For SiPbP2 (P3m1), we look for the biaxial strain in the (0001) plane that brings the volume per atom to 24.752 Å³, within 0.050 Å³. Each run uses PBE+D3(BJ) in VASP 6.6.1. The runs are limited to -1.5, -1, -0.5 and 0 %, and nothing in between.

We start at -0.5 % and get 25.120 Å³. Right now we are too high. Here the physics helps: stretching a crystal usually gives it more volume. That points us to -1 %, which gives 24.894 Å³. A straight line through the last two runs hits the target at about -1.31 %. The nearest setting we can use is -1.5 %, and it gives 24.663 Å³. No setting does the job. The neighbours -1.5 % and -1 % bracket 24.752 Å³, but both miss the tolerance. Of the two, -1.5 % gets nearest, with 24.663 Å³. Interpolating linearly between them, we would hit 24.752 Å³ at about -1.31 %.